Finding the pressure at which ZrWO5 (Pmm2) has a desired lattice parameter b

This study addressed the pressure required for a lattice parameter b of 7.4827 Å in ZrWO5 (Pmm2), within 0.0400 Å. The lattice parameter b was calculated with PET-MAD-S 1.6 using UPET 0.3.1. Only the settings 0, 5, 10 and 20 GPa were available for the calculations.

We started at 0 GPa and obtained 7.8379 Å.

It is known that pressure usually shortens the lattice parameters. As the current value was too high, 5 GPa was tried next and yielded 7.4989 Å.

This value fell within the tolerance, so the search was concluded after two runs.